**Finding the share of Se replaced by Te that gives ZnSe (zinc blende) its target bulk modulus**

At which share of Se replaced by Te does the bulk modulus of ZnSe (zinc blende) hit 51.45 GPa, within 0.70 GPa? We find out by running PET-OMAD-S calculations in UPET. For this study, runs are limited to 0, 25, 50, 75 and 100 %, with nothing in between.

We start at 50 % and get 54.98 GPa.

Since the result is too high and a single run gives no direction, we add a run at 25 %, which gives 58.34 GPa.

A linear estimate from the last two points puts the target near 76 %, so we run the closest setting, 75 %, and get 51.50 GPa.

That result is within the tolerance, which wraps up the search after three runs.

To keep things easy to follow, all runs so far are collected below in the order they were done.

```
share replaced (%)	bulk modulus (GPa)
50	54.98
25	58.34
75	51.50
```